Search among crystals of space group I-4 for a target band gap

This entry searches 10 crystals of space group I-4 for a band gap of 2.330 eV within 0.100 eV. Each candidate is calculated in turn with LAK in VASP. Before these calculations, all structures had been relaxed with PBEsol. Candidates listed with their known mean atomic mass:

```
candidate   mean atomic mass (u)
ZrHfGe2O8                     45
Zr2SiGeO8                     34
SiGe5N8                       36
Al2CdS4                       42
BaSrMo2O8                     45
In2CdS4                       67
Ga2HgS4                       67
HgAl2Se4                      81
ZrSiGeSnO8                    37
Ga2CdS4                       54
```

The candidates are crystals of space group I-4. Earlier results for crystals of space group I-4 indicate that a higher mean atomic mass mostly comes with a smaller band gap, and this guides which candidate is tried.

1. The search begins with Al2CdS4, whose band gap comes out at 3.942 eV.
2. The result exceeds the target. Next is In2CdS4, whose mean atomic mass is higher at 67 u, and it gives 2.369 eV.

This crystal is the one sought, and the search ends after two runs.